**Search among crystals of space group R3 that contain oxygen for a given minimum direct gap**

The aim is to find which of 11 crystals of space group R3 that contain oxygen has a minimum direct gap of 2.1 eV, within 0.1 eV. The minimum direct gap is calculated for one candidate at a time with LDA in GPAW 26.7.0. For each candidate, the formation energy from earlier calculations is given below.

| candidate | formation energy (eV/atom) |
|---|---|
| MgSi2GeO6 | −2.615 |
| MgZnGe2O6 | −2.214 |
| LaScAlBiO6 | −3.163 |
| MgZnSn2O6 | −2.152 |
| MgZnSi2O6 | −2.808 |
| MgHf2ZnO6 | −3.191 |
| ScIn3O6 | −2.376 |
| Al3GaO6 | −3.091 |
| Mg2HfTiO6 | −3.396 |
| MgTiBi2O6 | −2.398 |
| TiPbBi2O6 | −1.955 |

The candidates are crystals of space group R3 that contain oxygen. For such crystals of space group R3 that contain oxygen, earlier results link a higher formation energy with a smaller minimum direct gap in most cases. The choice relies on this link. Starting with MgZnSi2O6, the result is 5.0 eV. To bring the value down, MgZnSn2O6 is calculated next, with a higher formation energy of −2.152 eV/atom. It yields 2.3 eV. The result is too high, so the next candidate has a higher formation energy: TiPbBi2O6, at −1.955 eV/atom. It gives 2.2 eV. The value falls inside the tolerance. This is the crystal the search was for.